Which of 14 crystals that contain germanium has a minimum direct gap of 2.506 eV, within 0.100 eV? The minimum direct gap is calculated for one candidate at a time, with PBEsol in VASP.

For each candidate, the mean nearest-neighbour distance was calculated earlier. These values appear below.

```
candidate    structure  mean nearest-neighbour distance (Å)
K2Ag2SiGeO6         C2                               1.9337
ZrHfSiGeO8       I-4m2                               1.7714
ZrGe3O8           P2/m                               1.9170
Ge4SnTe4S          R3m                               2.8121
Y3GeN3O2          Fmm2                               2.0461
LuNbSiGeO8       I-4m2                               1.7632
ZrGe2SnO8         P2/m                               1.9349
ZrGe2SnO6          R3m                               2.0014
ScNbSiGeO8       I-4m2                               1.7511
TiGe4SnO8         P2/m                               1.9766
Ge2As2O         Cmc2_1                               2.0726
TiGeO4          P6_3mc                               1.7476
Nb2GeO6             R3                               1.9042
Si2GeSnO8         C2/m                               1.8246
```

Earlier results for crystals that contain germanium suggest a rule. A larger mean nearest-neighbour distance mostly comes with a smaller minimum direct gap. Candidates were chosen with this in mind.

The search begins with ScNbSiGeO8, which gives 3.412 eV.

This is too high. A crystal with a larger mean nearest-neighbour distance is next. This is K2Ag2SiGeO6, with a mean nearest-neighbour distance of 1.9337 Å. It gives 1.358 eV.

The last two results define a straight line. It reaches the target near a mean nearest-neighbour distance of 1.8316 Å. Si2GeSnO8, with 1.8246 Å, is closest. It yields 2.532 eV.

The crystal meets the condition. The search took three runs.